For TaB (rock salt), I look for the share of Ta replaced by Nb at which the lattice parameter a comes to 4.5905 Å, within 0.0010 Å, using r2SCAN in GPAW. The available runs cover 0, 25, 50, 75 and 100 %, with nothing in between.

The first result, at 100 %, is 4.6061 Å. The first run was made at an extreme of the available settings, and the value obtained was too high. Only the settings on one side therefore remain, and 75 % is taken next. It gives 4.6007 Å. A straight line through the last two runs reaches the target at about 28 %. The nearest setting available is 25 %, and it gives 4.5909 Å. This meets the target 4.5905 Å within the tolerance, so no further runs are needed.